# CdSiAs2 (R3m): Fermi velocity as controlled by biaxial strain in the (0001) plane

The question addressed here is what biaxial strain in the (0001) plane gives CdSiAs2 (R3m) a Fermi velocity of 3.78 ×10⁵ m/s, to within 0.02 ×10⁵ m/s. Each step is a calculation with PBE, carried out in VASP. Structures were taken as relaxed with PBEsol prior to the calculations reported here. The available settings are limited to -2.4, -1.2, 0, +1.2 and +2.4 %.

The search begins at +2.4 %, which yields 3.65 ×10⁵ m/s. An undershoot at the very first run, which used the outermost setting, leaves a single direction open. Moving one step in that direction, to +1.2 %, gives 3.71 ×10⁵ m/s. On a straight-line estimate the target falls at about -0.2 %, so the next run is at the nearest setting, 0 %. It gives 3.77 ×10⁵ m/s. This is within the tolerance of the target, so the search ends here.